**Finding the pressure at which InP (zinc blende) reaches a target lattice parameter a**

Using GFN1-xTB in tblite, we search for the pressure at which the lattice parameter a of InP (zinc blende) equals 5.90 Å within 0.01 Å. Keep in mind that runs exist for 0, 1.5, 3 and 6 GPa only.

We start at 0 GPa and get 5.97 Å.

At this point the result is too high, and pressure usually shortens the lattice parameters. The search therefore continues with 3 GPa, which yields 5.90 Å.

With 5.90 Å at 3 GPa, the target of 5.90 Å is met after two runs.